Among 8 crystals that contain titanium, a crystal with an entropy at 298 K of 26 J/(K·mol of atoms), within 1 J/(K·mol of atoms), is sought. Candidates are calculated one after the other with PET-OMAD-S in UPET 0.3.1.

The following table lists the mean nearest-neighbour distance of the candidates, taken from earlier calculations.

```
candidate  structure  mean nearest-neighbour distance (Å)
TiB             Pnma                                2.069
TiBeSi      P6_3/mmc                                2.310
Hf2TiC2N       P-3m1                                2.227
TiNbRu2      Heusler                                2.681
TiPdSi          Pnma                                2.471
Lu3TiH8        Pm-3m                                2.003
Ti2Ag         I4/mmm                                2.804
Ti2RuMo       P4/mmm                                2.659
```

Among crystals that contain titanium, a larger mean nearest-neighbour distance has mostly been found together with a higher entropy at 298 K in earlier results. The choice of the next candidate is guided by this.

A first calculation was made for Ti2RuMo, giving 28 J/(K·mol of atoms).

The last result lies above the target, which points to a crystal with a smaller mean nearest-neighbour distance. TiPdSi, at 2.471 Å, produces 26 J/(K·mol of atoms).

The result matches the target, 26 J/(K·mol of atoms), and this crystal is accepted. The search is completed after two runs.